## Finding the share of Hf replaced by Zr that gives Hf4Ni7Ge6 (Im-3m) a chosen formation energy

Using PBE in VASP, we look for the share of Hf replaced by Zr that brings the formation energy of Hf4Ni7Ge6 (Im-3m) to −0.628 eV/atom, within 0.002 eV/atom. We restrict the search to 0, 25, 50, 75 and 100 %, since these are the only settings at which a run is possible.

Our first setting is 0 %. It gives −0.581 eV/atom. Our first choice is the setting at one end of the range, and the result is too high. Only one side is left to search. We continue with 25 %, which gives −0.593 eV/atom. The last two runs, joined by a straight line, put the target at about 98 %. We take 100 % as the nearest setting and find −0.628 eV/atom. The result matches −0.628 eV/atom within the tolerance, which ends the search.